A search over biaxial strain in the (001) plane for a target mean nearest-neighbour distance in HfGeO4 (P-42_1m)

This protocol describes a search for the biaxial strain in the (001) plane at which the mean nearest-neighbour distance of HfGeO4 (P-42_1m) equals 1.943 Å within 0.001 Å. All runs use revTPSS in VASP. Each run must use one of the settings -1.2, 0, +1.2 and +2.4 %. Other settings are not available.

Run 1 is made at 0 %. Result: 1.951 Å. Known from physics: stretching a crystal usually moves its atoms apart. With the current value too high, the search moves to -1.2 % and obtains 1.944 Å. The result is within the tolerance, which completes the search. In total we made two runs.